Locating a crystal with a chosen defect formation energy among gallium vacancies

The question is which of 9 gallium vacancies has a defect formation energy of 2.16 eV, within 0.04 eV. We calculate the defect formation energy for one candidate at a time, with rev-vdW-DF2 in VASP. The following table gives, for each candidate, the maximum shift of a host atom as found in earlier calculations.

```
candidate    crystal structure                                                                  defect  max. shift of a host atom (Å)
Al2GaBN4                    Pm                                            Ga vacancy, cell of 31 atoms                           0.15
GaInSe2                   P3m1                              Ga vacancy (site 2 of 2), cell of 31 atoms                           1.14
Ga8Te2Se3S3                 P1                              Ga vacancy (site 5 of 8), cell of 31 atoms                           1.20
GaIn3Se2S2                 R3m  Ga vacancy, +2.4% biaxial strain in the (0001) plane, cell of 31 atoms                           1.23
GaInS2                  P6_3mc                                            Ga vacancy, cell of 31 atoms                           1.18
Ga2TeSe                  P-6m2                    Ga vacancy (next to 1 Ga and 3 Se), cell of 31 atoms                           0.76
Ga4Se3S                   P3m1                              Ga vacancy (site 1 of 8), cell of 47 atoms                           2.23
GaBS2                    P-6m2                                            Ga vacancy, cell of 31 atoms                           1.17
Ga3InS4                   P3m1                              Ga vacancy (site 2 of 3), cell of 31 atoms                           0.69
```

Among gallium vacancies, a larger maximum shift of a host atom mostly goes with a lower defect formation energy, as earlier results show. We use this to choose which candidate to calculate.

We start with the Ga vacancy in GaBS2 and obtain a defect formation energy of 3.10 eV.

That is too high, so a crystal with a larger maximum shift of a host atom is next: the Ga vacancy in GaIn3Se2S2, with a maximum shift of a host atom of 1.23 Å. It gives 2.17 eV.

Hence this crystal is the one we set out to find, and the search ends.